This workflow looks for the strain along [0001] under uniaxial stress that brings the uniaxial stress of Ni6Si2B (P-62m) to 0.7 GPa, with a tolerance of 0.1 GPa. The calculations use PBEsol in VASP 6.6.1. Only the settings -1.6, -0.8, +0.8 and +1.6 % can be computed.

The starting point is -1.6 %, and the result there is -1.5 GPa. Because more stretching needs more tensile stress, and the value so far is too low, the workflow moves to +0.8 %. This run gives 0.7 GPa. That is close enough to the target of 0.7 GPa, and the search stops after two runs.